The volume per atom of NaI (rock salt) was to be brought to 34.43 Å³, within 0.04 Å³, by choosing the uniaxial strain along z. Each run used PBE in the unnamed plane-wave code. Runs were possible only at -2.5, -1.5, -1 and 0 %.

A first calculation at 0 % returned 34.78 Å³. The value so far was too high. Since stretching a crystal usually gives it more volume, the next run used −1 %, which gave 34.43 Å³. That met the target of 34.43 Å³ within the tolerance, which closed the search.